Finding the strain along [111] under uniaxial stress that gives Cu (fcc) a chosen density

I tried to determine the strain along [111] under uniaxial stress at which Cu (fcc) reaches a density of 9.528 g/cm³, allowing a deviation of 0.008 g/cm³. All runs were done with LDA in GPAW. The settings available to me were 0, +0.8, +1.6 and +2.4 %, and no others.

I began with a run at 0 %, which gave 9.613 g/cm³. Because stretching a crystal usually lowers its density, and my value was too high, I tried +1.6 % next and obtained 9.546 g/cm³. I drew a straight line through my last two results, which crosses the target near +2.03 %. The nearest setting available was +2.4 %, giving 9.508 g/cm³. My search ended without a suitable setting. The target of 9.528 g/cm³ falls between the results of +1.6 % and +2.4 %, and since these are neighbours, there is nothing in between to try. The closest result is 9.546 g/cm³, for +1.6 %. Interpolating linearly, I would expect the target at about +1.98 %.